Among 10 crystals of space group Amm2 that contain nitrogen, one with a formation energy of -0.34 eV/atom, within 0.04 eV/atom, is sought. Calculations use rVV10 in VASP 6.6.1, one candidate per run.

The candidates, with their known mean atomic mass:

\begin{tabular}{lr}
\hline
candidate & mean atomic mass (u) \\
\hline
B3SbN4 & 26.3 \\
AlBN2 & 16.5 \\
BSbN2 & 40.1 \\
Al2BN3 & 17.8 \\
InB3N4 & 25.4 \\
ScB2N3 & 18.1 \\
B4SbN3 & 25.9 \\
B4AsN3 & 20.0 \\
AlB2N3 & 15.1 \\
ScB3N4 & 16.7 \\
\hline
\end{tabular}

Among crystals of space group Amm2 that contain nitrogen, a higher mean atomic mass has mostly gone with a higher formation energy in earlier results. The search uses this to choose candidates. InB3N4 is calculated first and gives -0.12 eV/atom. To bring the value down, B4AsN3 (mean atomic mass 20.0 u, so lower) is tried: -0.28 eV/atom. The last two results, joined by a straight line, point to a mean atomic mass of about 18.0 u. Next is ScB2N3 (18.1 u): -0.89 eV/atom. The search rule, applied to the data collected, narrows the required mean atomic mass to between 18.1 u and 20.0 u. None of the candidates still untested lies inside these limits. B4AsN3 came closest, with -0.28 eV/atom. The search is therefore stopped without a crystal that meets the target of -0.34 eV/atom.